CaF2 (fluorite): adjusting biaxial strain in the (001) plane to reach a chosen isotopically pure lattice thermal conductivity at 300 K

This section searches for the biaxial strain in the (001) plane that brings the isotopically pure lattice thermal conductivity at 300 K of CaF2 (fluorite) to 10.4 W/(m K), within 0.1 W/(m K). All runs use PBEsol in VASP. For this question, the available settings are -1.5, -1, -0.5 and 0 %, and we cannot compute any values in between.

The search starts at 0 %, where the result is 9.7 W/(m K). I start at one end of the range, and the result falls short. This leaves settings on one side only. With −1 %, the value becomes 11.1 W/(m K). From a linear estimate based on the last two runs, we expect the target near −0.50 %. We run at −0.5 %, the closest available setting, and obtain 10.4 W/(m K). This meets the target of 10.4 W/(m K) within the tolerance, and the search finishes after three runs.